The aim is to find the biaxial strain in the (0001) plane at which HfS2 (CdI2 type) has a band gap of 1.77 eV, to within 0.02 eV. Calculations use G0W0@PBE in ABINIT. All structures had first been relaxed using PBE+D3(BJ). Only the settings -2, -1, 0, +1 and +2 % can be used.

The search begins at +2 %, which gives 2.01 eV. The first run was at an end of the available range, and the result came out too high. This leaves settings on one side only. The next choice is 0 %, which gives 1.86 eV.

Drawing a straight line through the last two results gives about -1.2 %. At -1 %, the nearest setting, the result is 1.77 eV. The target is met within the tolerance, and the search is complete.